TiAl (P4/mmm): setting the maximum zone-centre phonon frequency without LO shift by pressure

This brief seeks the pressure that brings the maximum zone-centre phonon frequency without LO shift of TiAl (P4/mmm) to 348 cm⁻¹ within 2 cm⁻¹, using PET-OMAD-S in UPET 0.3.1. Calculations are restricted to 0, 2, 4, 6 and 8 GPa, with no values in between.

At 2 GPa, the first result is 316 cm⁻¹. The value is too low. With only one run the direction is unknown, so a second run follows at 4 GPa, giving 327 cm⁻¹. From the last two runs, a linear estimate places the target at roughly 7.8 GPa. The run at 8 GPa, the nearest setting, yields 348 cm⁻¹. This is within the tolerance, so the search ends.